Target: a basal-plane phonon-limited resistivity at 300 K of 2.0 μΩ cm, within 0.5 μΩ cm. Candidates: 13 crystals of space group I4/mmm that contain palladium. Each is calculated in turn with r2SCAN in the unnamed code.

Known values of the Drude plasma energy from earlier calculations are listed for all candidates.

| candidate | Drude plasma energy (eV) |
|---|---|
| AgPd3 | 4.853 |
| SrPd2Ge2 | 5.434 |
| Ti2Pd | 4.568 |
| PdPt2 | 7.656 |
| CuPd3 | 5.060 |
| Cu3Pd | 7.260 |
| InCuPd2 | 7.046 |
| Ta3Pd2 | 5.088 |
| AuPd3 | 5.178 |
| PdPt3 | 6.831 |
| Ag3Pd | 7.443 |
| Au3Pd | 7.158 |
| CuPd2 | 6.317 |

Guide for the search: earlier results for crystals of space group I4/mmm that contain palladium. In these, the basal-plane phonon-limited resistivity at 300 K is mostly lower where the Drude plasma energy is higher.

1. The search starts with CuPd3. The calculated basal-plane phonon-limited resistivity at 300 K is 12.7 μΩ cm.
2. Too high. The next pick is PdPt3, whose Drude plasma energy is higher, at 6.831 eV. It gives 13.0 μΩ cm.
3. Against expectation, PdPt3 moved the result away from the target. The Drude plasma energy does not explain everything. Since the value is too high, Ag3Pd follows. Its Drude plasma energy of 7.443 eV is higher. The calculation gives 1.8 μΩ cm.

The condition is fulfilled by this crystal. No further candidates are examined.